The question is at which strain along [11-20] under uniaxial stress the transverse strain of Si5Sn7 (P3m1) reaches -0.8 %, within 0.1 %. Calculations with SevenNet-l3i5 in SevenNet 0.13.0 answer it. The only settings that can be computed are -2.4, -1.2, +1.2 and +2.4 %.

A first calculation at -1.2 % yields 0.4 %.

The current value is too high. From physics, a crystal that is stretched in one direction usually shrinks across it. The search therefore moves to +1.2 %. This run gives -0.4 %.

A straight line through the last two runs reaches the target at about +2.4 %. The nearest available setting is +2.4 %. It gives -0.8 %.

The result lies within the tolerance. The search took three runs in total.

The table below gives each run in turn. The sequence matches the order of the work.

```
strain (%)  transverse strain (%)
-1.2                          0.4
1.2                          -0.4
2.4                          -0.8
```